### Number of layers needed for a given energy above the bulk in C (P6_3/mmc)

For C (P6_3/mmc), the aim is to locate the number of layers at which the energy above the bulk equals 0.422 J/m² within 0.005 J/m². The runs below were done with rev-vdW-DF2 in CP2K. Calculations for this entry are available only at 1, 2, 3 and 5 layers.

The search begins at 2 layers, where the result is 0.457 J/m². The value is too high so far, and with a single data point the direction is not yet known. The second run, at 3 layers, comes out at 0.485 J/m². That moved away from the target. Going to the other side, to 1 layer, gives 0.420 J/m². The value is close enough to the target of 0.422 J/m², which ends the search after three runs.